In this part I wanted to find out which of 11 crystals that contain lead has a formation energy of −1.389 eV/atom, within 0.080 eV/atom. I calculated the formation energy for one candidate at a time with PBE in GPAW.

The following table shows the mean nearest-neighbour distance of the candidates, as known from earlier calculations.

| candidate | structure | mean nearest-neighbour distance (Å) |
|---|---|---|
| Zn2GePbO6 | R3 | 1.9823 |
| Nb3Pb | Pm-3n | 2.7597 |
| CsSnPbCl5 | Fmmm | 2.8467 |
| Pb6Te5O | C2/m | 2.9374 |
| Li4Mg2SnPb | R-3m | 2.8964 |
| CaTa2PbO6 | I-42m | 2.1584 |
| SnPb3 | P-4m2 | 2.9902 |
| TiMnPb2O6 | P4/mmm | 2.1012 |
| Zn3WPb3Sb2O14 | P321 | 1.9759 |
| Ba3Mn4PbO12 | P-3m1 | 2.1140 |
| Ca4Ag2PbBi | R-3m | 3.2447 |

Among crystals that contain lead, a larger mean nearest-neighbour distance mostly goes with a higher formation energy, according to earlier results. This helped me decide which candidate to try.

1. The first candidate I calculated was Nb3Pb, and its formation energy came out as 0.090 eV/atom.
2. The value was too high. I therefore picked Zn3WPb3Sb2O14, with a smaller mean nearest-neighbour distance of 1.9759 Å, and got −1.414 eV/atom.

So this is the crystal I was searching for, and I stopped at this point.